The question was what pressure brings the effective electron mass of N (Immm) to 2.4 mₑ, give or take 0.1 mₑ. I searched for the answer with LDA in ABINIT. Before these calculations I had relaxed the crystal structures with HSE06+D3. The settings available to me are 0, 1.5, 3 and 6 GPa, and nothing in between.

Starting at 1.5 GPa, I got a value of 1.8 mₑ. That is too low, and from one run I couldn't tell which way to go, so I tried 3 GPa next. It gave 1.6 mₑ. This made things worse, so I went the other way, to 0 GPa, and found 2.4 mₑ. This meets the target of 2.4 mₑ within the tolerance, and I ended the search after three runs.